In-plane stress of WMoN2 (P3m1) as a function of biaxial strain in the (10-10) plane

The aim is the biaxial strain in the (10-10) plane giving WMoN2 (P3m1) an in-plane stress of -8.344 GPa, within 1.000 GPa, found by PBE calculations in Quantum ESPRESSO. The computed data cover only the settings -3, -1.5, +1.5 and +3 %.

The search starts at +1.5 %, with 6.823 GPa. The value so far is too high. Since more stretching needs more tensile stress, the next run uses -3 %, which gives -8.469 GPa. As this lies within the tolerance, no further runs are needed. The search took two runs. The exact target of -8.344 GPa corresponds, by interpolation, to about -2.96 %.